For HfMoN2 (P-6m2), I searched for the biaxial strain in the (10-10) plane that gives a volume per atom of 10.85 Å³ within 0.01 Å³, using calculations with r2SCAN in VASP 6.6.1. Runs were possible only at -2.25, -1.5, -0.75 and 0 %, so I had to choose from these values.

I began with a run at 0 %, which gave 11.04 Å³. The value so far was too high. Since stretching a crystal usually gives it more volume, I moved to -0.75 %, which gave 10.97 Å³.

A straight line through the last two runs reaches the target at about -2.04 %. The nearest setting I could use was -2.25 %, and it gave 10.85 Å³. Because this result is within the tolerance of the target, I did not need any further runs.